Using GPAW with PBE, we determine the biaxial strain in the (001) plane at which the mean nearest-neighbour distance of ZnCd2Te3 (I-4m2) comes to 2.749 Å, allowing a tolerance of 0.001 Å. Runs are limited to -3, -2, -1 and 0 %, and no intermediate settings are available.

The first run, at 0 %, gives 2.772 Å.
Physically, stretching a crystal usually moves its atoms apart. As the value so far is too high, the next run was made with −2 %, which yields 2.756 Å.
A straight line through the last two runs reaches the target at about −2.9 %. The nearest available setting is −3 %, which gives 2.749 Å.
This meets the target: at −3 % the value is 2.749 Å, after three runs in total.